# Finding the shear strain between [1-100] and [11-20] that gives ReWMo2S8 (P3m1) a set mean nearest-neighbour distance

At which shear strain between [1-100] and [11-20] would the mean nearest-neighbour distance of ReWMo2S8 (P3m1) come to 2.3848 Å, within 0.0008 Å? We answered this with PBE+D3(BJ) runs in GPAW. Runs were possible only at 0, +1.5, +3 and +4.5 %.

We started at 0 %, which gave 2.4002 Å. With the first run at one end of the range and its value too high, the remaining settings all lay on one side. We ran +3 % next and obtained 2.3898 Å. From a straight line through the last two points, the target lay at about +4.4 %. The run at +4.5 %, the nearest setting, gave 2.3846 Å. This was within the tolerance, and the search ended after three runs.